Which of 9 crystals that contain zinc has a minimum direct gap of 1.753 eV, within 0.070 eV? To find out, the minimum direct gap is calculated with RPBE in VASP for one candidate at a time. The crystal structures used here had been relaxed beforehand with r2SCAN.

Before the search begins, the mean atomic mass is known for all candidates. The values are listed below.

| candidate | structure | mean atomic mass (u) |
|---|---|---|
| ZnCdTe2 | Pmn2_1 | 108 |
| Zn2CdS3 | P3m1 | 57 |
| Mg3Zn2CdSe3S3 | P31m | 54 |
| K4ZnP2 | C222_1 | 41 |
| Zn2CdSn3Se3S3 | P31m | 78 |
| Ca3Zn2CdSe3S3 | P31m | 58 |
| Cu2ZnSnS4 | I-4 | 55 |
| Zn2CdHg3Se3S3 | P31m | 98 |
| Mg2ZnCdO4 | P4/mmm | 36 |

To guide the choice, we rely on earlier results for crystals that contain zinc: in these, a higher mean atomic mass is mostly found together with a smaller minimum direct gap.

We begin with Mg3Zn2CdSe3S3, whose minimum direct gap comes out at 1.977 eV. To bring the value down, the next candidate is Ca3Zn2CdSe3S3, with a higher mean atomic mass, namely 58 u. Its result is 1.718 eV. This is close enough to the target of 1.753 eV, so this is the crystal we set out to find.